I want the volume per atom of Ga7Sb4P3 (R3m) to come to 25.1 Å³, within 0.1 Å³, and I search for the strain along [0001] under uniaxial stress that achieves this with PBEsol calculations in VASP 6.6.1. For this exercise, runs are possible at -1, 0, +1 and +2 % only.

My first run, at +1 %, gives 24.9 Å³. With the value too low, I look at what we know: stretching a crystal usually gives it more volume. This points me to +2 %, and that run gives 25.1 Å³. That is close enough to 25.1 Å³, and the search ends.